To find the pressure at which AlGa3P4 (Amm2) had a lattice parameter a of 3.890 Å, within 0.004 Å, a series of SevenNet-l3i5 calculations was run in SevenNet. Runs could be performed only at 0, 1.5, 3, 4.5 and 6 GPa.

The first value obtained, at 3 GPa, was 3.844 Å. Because pressure usually shortens the lattice parameters, and the value obtained so far was too low, the appropriate next setting was 1.5 GPa. It gave 3.866 Å.

A linear estimate from the last two runs put the target at about -0.1 GPa, so the next run was made at the nearest available setting, 0 GPa. It gave 3.891 Å. This was within the tolerance, and the search ended there.